The aim is to find, among 11 films that contain sodium, one with an ionisation energy of 4.60 eV ± 0.10 eV. Candidates are calculated one by one with HSE06@PBE in GPAW 26.7.0. Structures were taken from an earlier relaxation with PBEsol.

Earlier calculations give the band gap for each candidate. These values are listed below.

| candidate | crystal structure | film | band gap (eV) |
|---|---|---|---|
| NaBiS2(010) | Fdd2 | 11.6 Å | 1.341 |
| Na4HgP2(11-20) | R-3m | 9.9 Å | 1.464 |
| NaSi2N3(110) | Cmc2_1 | 4.8 Å | 3.915 |
| Na2S(001) | Pnma | 8.3 Å | 2.835 |
| KNaSe(110) | half-Heusler | 7.7 Å | 2.589 |
| Na2HCl(11-20) | R-3m | 3.7 Å | 4.440 |
| Na2SO4(001) | Fddd | 15.4 Å | 6.658 |
| NaLi2H3(10-10) | P-3m1 | 13.1 Å | 3.795 |
| Na3Li3I2Cl4(110) | P2/m | 3.5 Å | 4.632 |
| NaInI2(010) | – | 12 Å, Na at the surface | 1.850 |
| NaInS2(11-20) | R-3m | 5.7 Å | 2.430 |

Among films that contain sodium, earlier results link a larger band gap to a higher ionisation energy in most cases. We use this to choose.

The search begins with NaSi2N3(110). The calculated ionisation energy is 5.09 eV.

Too high. Next is Na2S(001), whose band gap is smaller at 2.835 eV. The result is 4.53 eV.

This crystal matches the target. No further candidates are needed.